# A crystal with a set refractive index among crystals of three elements

Target: a refractive index of 2.313, within 0.040. Candidates: 11 crystals of three elements. Method: r2SCAN in the unnamed code, one candidate per run. The minimum direct gap of every candidate is known from earlier calculations:

| candidate | structure | minimum direct gap (eV) |
|---|---|---|
| AlAgS2 | P6_3/mmc | 2.3 |
| ScAlO3 | R-3c | 4.5 |
| Li2SnF6 | P321 | 6.5 |
| AlAgO2 | P6_3/mmc | 3.0 |
| AlAgSe2 | P6_3/mmc | 1.5 |
| Si2N2O | Cmc2_1 | 5.6 |
| Zn3BeTe4 | P-43m | 2.3 |
| Rb2PtCl6 | Fm-3m | 2.1 |
| MgZnS2 | R3m | 3.0 |
| Li2PbF6 | P321 | 4.1 |
| LuAlO3 | R-3c | 6.0 |

Among crystals of three elements, earlier results link a larger minimum direct gap to a lower refractive index in most cases. The search uses this.

Candidate one is Li2SnF6, at 1.450. This is too low, so the next candidate has a smaller minimum direct gap: AlAgO2, at 3.0 eV. It gives 2.305. This crystal fits the target, and no further candidates are needed.